**ZrPI (single layer): finding the biaxial strain in its plane that gives a chosen band gap**

I looked for the biaxial strain in its plane at which ZrPI (single layer) has a band gap of 2.584 eV, allowing 0.009 eV either way, and used HSE06@PBE in GPAW 26.7.0 for every run. Before these calculations, the crystal structures were relaxed with PBEsol. Runs can be done at 0, +1, +2 and +3 % and at no other setting.

The first run, at 0 %, gave 2.487 eV. My first run used a setting at one end of the available range, and its value was already too low. That left only the settings on one side, so I ran +1 % next, which gave 2.582 eV. Since this lies within the tolerance, no further runs were needed. The search took two runs in total.